Target: transverse speed of sound of 5.55 km/s (tolerance 0.06 km/s). Candidates: 9 crystals of space group I4mm. Method: PET-MAD-S 1.6, UPET 0.3.1, one candidate per run. Mean atomic mass is already known for each candidate:

| candidate | mean atomic mass (u) |
|---|---|
| ScAlGaN3 | 31 |
| AlGaInAs3 | 73 |
| Mg5TeSe2S2 | 47 |
| AlGaInP3 | 51 |
| AlGaInN3 | 42 |
| SnP | 75 |
| ZrHfNbN3 | 67 |
| AlGaInSb3 | 96 |
| SrZnSi3 | 47 |

Trend used for selection, valid for crystals of space group I4mm: a higher mean atomic mass usually goes with a lower transverse speed of sound, according to earlier results.

For SnP, the first candidate, the calculation gives 2.60 km/s.

This is too low, so a crystal with a lower mean atomic mass is next: ScAlGaN3, with 31 u. It gives 5.55 km/s.

This crystal is the one that was looked for.